**Share of Se replaced by S needed for a target band gap of MgSe (NiAs type)**

For MgSe (NiAs type), the band gap depends on the share of Se replaced by S. Runs with PBEsol in VASP 6.6.1 find the share of Se replaced by S that gives 3.03 eV, within 0.05 eV. Calculations can be done at 0, 16.7, 66.7, 83.3 and 100 % and at no other setting.

The search starts at 100 %. The result is 3.35 eV. Run 1 was at an end of the available range. The value was too high. The search continues on the one remaining side. Setting 83.3 % gives 3.15 eV.

A straight line through the last two runs reaches the target at about 73 %. The nearest available setting is 66.7 %. It gives 3.01 eV. The result is close enough to the target. No further run is needed.